## Adjusting the strain along [001] under uniaxial stress to set the minimum direct gap of Ba2ZrPbO6 (P4/mmm)

This section asks which strain along [001] under uniaxial stress gives Ba2ZrPbO6 (P4/mmm) a minimum direct gap of 0.55 eV, within 0.04 eV. Each run is a PBEsol calculation in VASP. Runs are only possible at the following settings: -3, -1.5, 0, +1.5 and +3 %.

We start at +1.5 %, which gives 0.71 eV. The result lies above the target. To learn which way to go, we add a run at 0 %, which gives 0.89 eV.

A straight line through the last two runs reaches the target at about +2.8 %. The nearest available setting is +3 %, which gives 0.55 eV. This meets the tolerance, and the search ends here, having taken three runs in total.